The question considered here is which biaxial strain in the (001) plane gives SiGe3Sn4 (Cm) a volume per atom of 27.5 Å³, to within 0.1 Å³. It is answered with PBEsol calculations carried out in GPAW 26.7.0. The set of settings at which calculations were possible is limited to -3, -1.5, 0, +1.5 and +3 %.

The starting point is 0 %, for which the calculation returns 28.1 Å³. Given that the present result is too high, and given that stretching a crystal usually gives it more volume, the appropriate next setting is −3 %. It gives 27.0 Å³. A straight line through the preceding two runs meets the target at approximately −1.6 %. Since −1.5 % is the nearest setting available, the calculation is made there, giving 27.5 Å³. This value meets the target of 27.5 Å³ within the tolerance, so no further runs are required.